Search among crystals of space group I-4m2 that contain sulfur for a given formation energy

The task is to find, among 13 crystals of space group I-4m2 that contain sulfur, one whose formation energy is -0.6212 eV/atom within 0.0300 eV/atom. Calculations use PET-OMAD-S in UPET 0.3.1, one crystal at a time. Each candidate's mean atomic mass is known beforehand, as listed below.

| candidate | mean atomic mass (u) |
|---|---|
| MgHg2S3 | 86.9 |
| Mg5Se2S3 | 37.6 |
| ScSnSbS4 | 59.1 |
| Cd5SeS4 | 76.9 |
| MgCd2S3 | 57.6 |
| Sc2SeS2 | 46.6 |
| In2CuAsS2 | 72.0 |
| Cd3Se2S | 87.9 |
| MgZn2S3 | 41.9 |
| ScGeSbS4 | 52.5 |
| Sc2GeS4 | 41.5 |
| Zn4CdS5 | 53.4 |
| MgCd4SeS4 | 68.1 |

Earlier results show a pattern for crystals of space group I-4m2 that contain sulfur. Those with a higher mean atomic mass mostly also have a higher formation energy, which guides the next pick. Calculated first, Cd3Se2S has a formation energy of -0.5838 eV/atom. Above the target. A lower mean atomic mass is tried with MgHg2S3 (86.9 u), which gives -0.5959 eV/atom. With this result the search is complete: this crystal meets -0.6212 eV/atom.